Ta2NbC3 (P-3m1): adjusting pressure to reach a target mean nearest-neighbour distance

At which pressure does the mean nearest-neighbour distance of Ta2NbC3 (P-3m1) reach 2.2200 Å, within 0.0006 Å? We answer this with PBE calculations in VASP 6.6.1. The settings available for the runs are 0, 1.5, 3 and 6 GPa, and no others.

First setting: 0 GPa. Result: 2.2325 Å. Because pressure usually brings the atoms closer together and the current value is too high, the next setting to try is 1.5 GPa. This yields 2.2292 Å. The linear estimate from the last two runs puts the target near 5.7 GPa. We run at 6 GPa, the closest setting available, and get 2.2196 Å. That is within the tolerance, and the search ends after three runs.